This search asks at which biaxial strain in the (001) plane the density of GeSnPbC (P-4m2) reaches 7.221 g/cm³, within 0.005 g/cm³. PBE+D3(BJ) calculations in CP2K answer it. For this question, the data set offers runs at -2.4, -1.6, -0.8 and 0 % and nowhere else.

At −2.4 %, the first calculation yields 7.239 g/cm³. The value so far is too high. Since stretching a crystal usually lowers its density, the search moves to −1.6 %, which gives 7.219 g/cm³. The result is close enough to the target, and no further run is needed.